The lattice parameter c of SnSiO4 (Pmmm) is to reach 6.459 Å, within 0.008 Å, by a suitable choice of pressure. Calculations with rigid-ion Morse in LAMMPS 22 Jul 2025 find it. Runs are possible only at 0, 5, 10 and 20 GPa.

A first run at 20 GPa yields 6.350 Å. The value is too low. We know that pressure usually shortens the lattice parameters, so 10 GPa is the setting to try, and it yields 6.418 Å.

The last two runs, joined by a straight line, meet the target at about 4.0 GPa. At 5 GPa, the nearest setting, the result is 6.457 Å. This lies within the tolerance, so the search ends after three runs.